Among 14 crystals that contain mercury, we seek one with a band gap of 3.1 eV (within 0.1 eV). Candidates are calculated singly, with HSE06 in the unnamed plane-wave code, until one meets this. The calculations use structures that had previously been relaxed with r2SCAN.

The candidates, with their known mean atomic mass, are listed in the following table.

| candidate | structure | mean atomic mass (u) |
|---|---|---|
| HgPbTe2 | P-4m2 | 165.75 |
| Zn3Hg2SeS4 | R3m | 80.45 |
| ZnHg2Te3 | I2_12_12_1 | 141.56 |
| Zn2CdHgSe4 | R3m | 94.96 |
| Hg2TeS | R3m | 140.21 |
| HgPbSe2 | P-4m2 | 141.43 |
| HgTe | P6_422 | 164.09 |
| ZnHg2TeS2 | Imm2 | 109.71 |
| GaCuHg2S4 | I-4 | 82.84 |
| Be3HgO4 | I-42m | 36.45 |
| AlAgHg2Se4 | I-42m | 106.49 |
| Cd3HgSe4 | P3m1 | 106.71 |
| Cd2Hg2Te3Se | P3m1 | 135.97 |
| Hg5TeSe3S | Imm2 | 139.95 |

Within crystals that contain mercury, earlier calculations suggest that a higher mean atomic mass usually comes with a smaller band gap. That tendency guides which candidate is tried next.

1. First, HgPbTe2 is calculated, giving 0.4 eV.
2. As the result lies below the target, the next choice is Be3HgO4, with a lower mean atomic mass of 36.45 u. It gives 3.1 eV.

The result fits the target, so this is the crystal in question. In all, two runs were made.